The pressure giving In2AsP (P-4m2) a lattice parameter c of 6.0115 Å (within 0.0070 Å) is sought. Each run uses PBE in GPAW 26.7.0. Runs are available only at 0, 1, 2 and 4 GPa.

The first calculation, at 0 GPa, gives 6.0569 Å.

1 GPa was chosen next because pressure usually shortens the lattice parameters and the value so far is too high. It gives 6.0155 Å. This is within the tolerance around the target of 6.0115 Å, so the search ends here after two runs.